This brief looks for the biaxial strain in the (001) plane at which BaS (rock salt) has a density of 4.28 g/cm³, to within 0.01 g/cm³. The calculations use PBEsol and are run with GPAW. For reference, the available settings are 0, +0.8, +1.6 and +2.4 %, and no others.

Starting at 0 %, the calculation gives 4.40 g/cm³.

It is known that stretching a crystal usually lowers its density. With the current value too high, the next setting to try is +1.6 %, which yields 4.28 g/cm³.

With this, the target of 4.28 g/cm³ is reached within the tolerance, and no further runs are needed.